### Finding a target volume per atom among crystals that contain niobium

Which of the 12 crystals that contain niobium reaches a volume per atom of 11.82 Å³, within 0.30 Å³? The candidates are calculated in turn with r2SCAN, using GPAW. The candidates and their known mean atomic mass are as follows.

```
candidate   structure  mean atomic mass (u)
Nb3MoN4          Pmm2                    54
Ta2Nb4AsP5         Cm                    80
Ta2NbMoC2        P3m1                    96
Ta2NbP3          P3m1                    91
BaSrNb2O6      P4/mmm                    51
ZrNbC2         P4/mmm                    52
TaNbO5             Pm                    51
TiNbRu2       Heusler                    86
TiNb3O8          Immm                    38
Nb2RuN3         P-3m1                    55
NbSiC          P4/nmm                    44
Nb3Ag           Fm-3m                    97
```

Since earlier results for crystals that contain niobium show that a higher mean atomic mass mostly comes with a larger volume per atom, the candidates are chosen with this in mind.

1. The calculation for TaNbO5, the first candidate, yields 13.74 Å³.
2. This is too high, so a crystal with a lower mean atomic mass is chosen next: TiNb3O8, with a mean atomic mass of 38 u. It gives 11.40 Å³.
3. A straight line through the last two results puts the target at a mean atomic mass of about 40 u. Of the remaining candidates, NbSiC comes nearest (44 u), and it gives 11.87 Å³.

With this value the target of 11.82 Å³ is met within the tolerance, and this crystal is taken as the one sought.